### The biaxial strain in the (0001) plane that gives Os (hcp) a chosen volume per atom

Runs with PBEsol in the unnamed code determine the biaxial strain in the (0001) plane at which Os (hcp) has a volume per atom of 14.19 Å³, within 0.02 Å³. Only the settings 0, +0.75, +1.5 and +2.25 % are available for this search.

A first run at 0 % returns 13.89 Å³. The value so far is too low. Since stretching a crystal usually gives it more volume, the search moves to +0.75 %, which gives 14.05 Å³.

The last two runs, joined by a straight line, point to about +1.41 %. The search takes +1.5 %, the nearest available, and obtains 14.20 Å³. This result is close enough to 14.19 Å³, and the search ends after three runs.